At what share of In replaced by Sc does the mean nearest-neighbour distance of In2O3 (Pbcn) reach 2.1201 Å, within 0.0060 Å? Calculations with PBE in VASP were used to find out. Bear in mind that we can only look at 0, 25, 50, 75 and 100 %, since those are the settings for which runs can be done here.

At 25 %, the starting point, the result is 2.1391 Å.

The result lies above the target. To learn which way to move, a second run was made at 50 %, and it gives 2.1069 Å. No setting reaches the target within the tolerance. The target of 2.1201 Å lies between the results for 25 % and 50 %, which are neighbours, but neither is close enough. The nearer one is 50 %, with 2.1069 Å. A straight line between the two results would hit the target at about 40 %.